Finding the pressure that gives ZrN (rock salt) a chosen Fermi velocity

Using PBEsol in VASP, we search for the pressure at which the Fermi velocity of ZrN (rock salt) comes to 10.48 ×10⁵ m/s, allowing a deviation of 0.01 ×10⁵ m/s. We can run the calculation only at 0, 2, 4, 6 and 8 GPa.

At 0 GPa, the starting point, the calculation yields 10.30 ×10⁵ m/s. An extreme setting starts the search, and its result falls short of the target. This leaves candidates on one side only. Among them, 2 GPa comes next and gives 10.36 ×10⁵ m/s.

A straight line through the last two runs reaches the target at about 6.0 GPa. The nearest available setting is 6 GPa, and it gives 10.49 ×10⁵ m/s. That meets the target: at 6 GPa the value is 10.49 ×10⁵ m/s, after three runs.